We determine the biaxial strain in the (001) plane at which the density of K2PtBr6 (Fm-3m) reaches 4.749 g/cm³ within 0.008 g/cm³, using PBEsol calculations in SIESTA 5.4.2. We considered exclusively the values -1.5, 0, +1.5 and +3 %.

Initially, at +1.5 %, the value is 4.785 g/cm³. At this stage the result is too high. It is known that stretching a crystal usually lowers its density. The search therefore moves to +3 %, which yields 4.749 g/cm³. This lies within the tolerance of the target, so the search ends after two runs.